## Looking for the right net spin moment per atom among crystals of space group P6_3/mmc

In this exercise, we search 13 crystals of space group P6_3/mmc for one with a net spin moment per atom of 0.586 μB, to within 0.100 μB. Each candidate is calculated separately with PBE+U in VASP. Earlier calculations give the volume per atom of each candidate, listed in the table below.

| candidate | volume per atom (Å³) |
|---|---|
| Sr3VCr2O9 | 12.1 |
| Mn2AlGaO5 | 11.8 |
| AlInCo4O7 | 11.9 |
| Gd3Pd7BC | 16.8 |
| Cs3Mn2F9 | 19.9 |
| Gd2Ga3Ru | 19.4 |
| Eu2GdNi7B2 | 14.0 |
| Ba3NiRe2O9 | 13.9 |
| Zn2InFeO5 | 12.4 |
| Gd9W3MoP | 25.7 |
| Rb3Fe2F9 | 17.5 |
| Ba3FeIr2O9 | 13.8 |
| Gd3Ni7BP | 14.3 |

To choose the next candidate, we use a trend seen in earlier results for crystals of space group P6_3/mmc: those with a larger volume per atom mostly have a larger net spin moment per atom. For Gd2Ga3Ru, our first candidate, the calculation gives 2.424 μB. The value is too high, so we choose Eu2GdNi7B2, which has a smaller volume per atom of 14.0 Å³. The calculation gives 1.788 μB. The result is above the target. We therefore pick a crystal with a smaller volume per atom, Mn2AlGaO5 (11.8 Å³), and get 0.000 μB. A linear estimate gives a volume per atom of about 12.5 Å³ for the target. The nearest remaining candidate is Zn2InFeO5 (12.4 Å³), which gives 0.555 μB. That meets the target of 0.586 μB within the tolerance, so this is the crystal we wanted.